The goal is a density of states at the Fermi level of 0.47 states/eV per atom for La2ZnNiS6 (R-3), within 0.01 states/eV per atom. We vary the biaxial strain in the (0001) plane and calculate with PBE in GPAW. Calculations are available only at 0, +1, +2 and +3 %.

At 0 %, the result is 0.41 states/eV per atom. The search began at an end of the available settings. That result falls short of the target. The next candidate is +2 %, on the only side left. It yields 0.48 states/eV per atom. It matches the target of 0.47 states/eV per atom within the tolerance. No further runs are needed. An interpolation between the runs places exactly 0.47 states/eV per atom at about +1.71 %.